# A chosen mean nearest-neighbour distance for AlGa2As2P (P3m1), reached by varying the strain along [0001] under uniaxial stress

The question is at what strain along [0001] under uniaxial stress the mean nearest-neighbour distance of AlGa2As2P (P3m1) equals 2.4157 Å, give or take 0.0020 Å. Each run is a PW91 calculation in VASP. Keep in mind that runs are restricted to -2.4, -1.2, 0, +1.2 and +2.4 %.

A first run at 0 % comes out at 2.4314 Å.

So far the result is too high. We know that stretching a crystal usually moves its atoms apart. That points to −2.4 %, which gives 2.4158 Å. Close enough to the target of 2.4157 Å. The search ends after two runs.